We search for the pressure that brings the lattice parameter c of Ta3NbO10 (Amm2) to 9.38 Å within 0.01 Å, using PET-MAD-S 1.6 in UPET. The available runs cover 0, 1.5, 3 and 4.5 GPa and no settings in between.

Starting at 3 GPa, the result is 9.36 Å.

The current result is too low, and pressure usually shortens the lattice parameters. The search therefore tries 1.5 GPa next and obtains 9.42 Å. The search ends without a match. Settings 1.5 GPa and 3 GPa are neighbours and bracket the target of 9.38 Å, yet both results fall outside the tolerance. Setting 3 GPa comes closest with 9.36 Å. Linear interpolation between the two places the target at about 2.5 GPa.